### Finding the pressure that gives ZnTe (zinc blende) the density we want

At which pressure does ZnTe (zinc blende) reach a density of 5.79 g/cm³, within 0.01 g/cm³? We answer that by running PBEsol calculations in VASP. We can only run it at 0, 0.5, 1, 1.5 and 2 GPa, so those are the settings to pick from.

At 0 GPa, the result is 5.74 g/cm³. The value so far is too low, and we know that pressure raises the density. That points us to 1 GPa, which gives 5.84 g/cm³.

The linear estimate from the last two runs puts the target at about 0.50 GPa. At 0.5 GPa, the nearest option, we get 5.79 g/cm³. This result meets the target within the tolerance, and with three runs made, we're finished.

The table below lists every run described so far, in the order it was made.

```
pressure (GPa)  density (g/cm³)
0                          5.74
1                          5.84
0.5                        5.79
```